# Selecting from crystals that contain selenium by formation energy

Task: among 13 crystals that contain selenium, find one whose formation energy is -1.1331 eV/atom, within 0.0400 eV/atom. The formation energy comes from PBE calculations in Quantum ESPRESSO, done one at a time. The table below gives the mean atomic mass of each candidate, known in advance.

```
candidate     structure  mean atomic mass (u)
ZnCr2Se4         spinel                 69.32
LiHf2CuSe5         Cmcm                 91.37
CrAgSeS             R3m                 67.72
Sc2ZnSe4         spinel                 67.31
Cd4Hg4Te6SeS       Pmm2                133.04
Zn3Cd5SeS7          R3m                 66.35
TiSe               Pnma                 63.42
MgGeSe2            P3m1                 63.72
Hg3TeSeS           P3m1                140.07
Zn4TeSe2S            Pm                 72.39
GePb2Se3          P-3m1                120.66
Ni2HgSe3          P-3m1                 92.48
In3Au5Se4          C2/m                137.10
```

Previous results for crystals that contain selenium suggest a link: a higher mean atomic mass mostly comes with a higher formation energy. The choice of candidates follows this.

1. The first candidate is GePb2Se3. Its formation energy comes out as -0.4301 eV/atom.
2. The value lies above the target, so the next candidate needs a lower mean atomic mass. CrAgSeS, with 67.72 u, gives -0.3565 eV/atom.
3. For CrAgSeS the value went the wrong way, contrary to the rule of thumb. The mean atomic mass alone does not decide the outcome, and the search continues. Since the value is too high, TiSe is chosen next for its lower mean atomic mass, 63.42 u. It gives -1.1183 eV/atom.

The result meets the target value -1.1331 eV/atom. This crystal is the one sought, found after three runs.